### On the biaxial strain in the (001) plane required for a given mean nearest-neighbour distance of BN (zinc blende)

The aim was a mean nearest-neighbour distance of 1.5663 Å for BN (zinc blende), to within 0.0010 Å, by adjusting the biaxial strain in the (001) plane. The calculations used CHGNet 0.3.0 in the chgnet package. Calculations can only be run at the following settings: -2, -1, 0, +1 and +2 %.

At 0 %, the calculation gives 1.5685 Å. At this point the result is too high. It is known that stretching a crystal usually moves its atoms apart, so the search moves to −2 %. This gives 1.5596 Å. Since the target is bracketed by −2 % and 0 %, I tried −1 %, which lies between them, and obtained 1.5631 Å. The target of 1.5663 Å falls between the results obtained at the neighbouring settings −1 % and 0 %. Neither is within the tolerance, so no setting is found. The closest result is the one for 0 %, namely 1.5685 Å. A linear estimate between the two points gives about −0.4 %.

For completeness, the runs are listed here in the order in which they were done.

```
strain (%)	mean nearest-neighbour distance (Å)
0	1.5685
-2	1.5596
-1	1.5631
```